The question here is which of 15 crystals that contain oxygen has a shear modulus of 56 GPa, within 2 GPa. The shear modulus is calculated one candidate at a time with MACE-MPA-0 in MACE. From previous calculations, the formation energy is known for all of the candidates. These values are collected in the table.

```json
[
  {"candidate": "Na6AgAuO4", "structure": "Cmmm", "formation energy (eV/atom)": -1.1552},
  {"candidate": "YSc2BiO6", "structure": "P-6m2", "formation energy (eV/atom)": -3.0741},
  {"candidate": "Li3AlGa2O6", "structure": "P31m", "formation energy (eV/atom)": -2.2042},
  {"candidate": "InCuGeSnO6", "structure": "R3", "formation energy (eV/atom)": -1.4734},
  {"candidate": "CaZnO2", "structure": "I4_1/amd", "formation energy (eV/atom)": -2.2402},
  {"candidate": "CdAgAsO4", "structure": "Cmcm", "formation energy (eV/atom)": -1.1394},
  {"candidate": "ScGaO3", "structure": "C2/c", "formation energy (eV/atom)": -2.7020},
  {"candidate": "Ba2BiPO6", "structure": "Fm-3m", "formation energy (eV/atom)": -2.2067},
  {"candidate": "ZrS2O6", "structure": "Pa-3", "formation energy (eV/atom)": -2.0329},
  {"candidate": "InSnBrO3", "structure": "Pmmm", "formation energy (eV/atom)": -1.1716},
  {"candidate": "BPSO3", "structure": "P1", "formation energy (eV/atom)": -1.8247},
  {"candidate": "ZnCu5O6", "structure": "Amm2", "formation energy (eV/atom)": -0.7266},
  {"candidate": "MgZn4O5", "structure": "R3m", "formation energy (eV/atom)": -1.8044},
  {"candidate": "Si2GeCO8", "structure": "C2", "formation energy (eV/atom)": -2.1187},
  {"candidate": "YScSi2O7", "structure": "C2/c", "formation energy (eV/atom)": -3.3456}
]
```

Among crystals that contain oxygen, the shear modulus has mostly been found to decrease as the formation energy becomes higher in earlier results, so this helped decide which candidate to try next.

InCuGeSnO6 is calculated first, with a result of 47 GPa. The result lies below the target, so ZrS2O6 is tried next, as its formation energy is lower (-2.0329 eV/atom). It gives 17 GPa. With ZrS2O6, the value moved away from the target instead of closer, which shows that the formation energy does not decide everything. The search therefore continues. Since the result is below the target, a crystal with a lower formation energy is chosen next. This is YScSi2O7, whose formation energy is -3.3456 eV/atom, and it gives 61 GPa. A straight line through the two latest results points to a formation energy near -3.1964 eV/atom. The remaining candidate closest to this is YSc2BiO6 (-3.0741 eV/atom). The calculation yields 56 GPa. This result is close enough to the target of 56 GPa, so the search ends with this crystal after four runs.